### Biaxial strain in the (100) plane needed for a given mean nearest-neighbour distance in AlSb (Pmmn)

Target for AlSb (Pmmn): mean nearest-neighbour distance of 2.8567 Å, tolerance 0.0020 Å. The setting varied is biaxial strain in the (100) plane. Calculations use PBE in VASP. The available settings are -1.6, -0.8, 0, +0.8 and +1.6 %, and no others can be run.

Starting at +0.8 %: 2.8788 Å.

As stretching a crystal usually moves its atoms apart, a value that is too high calls for a step toward -0.8 %. That run gives 2.8577 Å. Close enough to the target of 2.8567 Å. Search finished.